## Finding the biaxial strain in the (110) plane that gives Ba2NbFeO6 (P4/mmm) the wanted maximum atomic spin moment

The question was at which biaxial strain in the (110) plane the maximum atomic spin moment of Ba2NbFeO6 (P4/mmm) comes to 3.37 μB, within 0.01 μB. I answered it by calculations with PBEsol in VASP 6.6.1. The calculations can only be carried out at -1.6, -0.8, 0, +0.8 and +1.6 %, so the answer is limited to these settings.

At 0 %, the first calculation gave 3.32 μB. The result is too low, but a single run cannot indicate the direction. A second run at -1.6 % gave 3.19 μB.

On a straight line through the two latest runs, the target falls at about +0.62 %. The run at +0.8 %, the closest available, gave 3.37 μB. As this is within the tolerance, no further runs were needed. The search took three runs in total.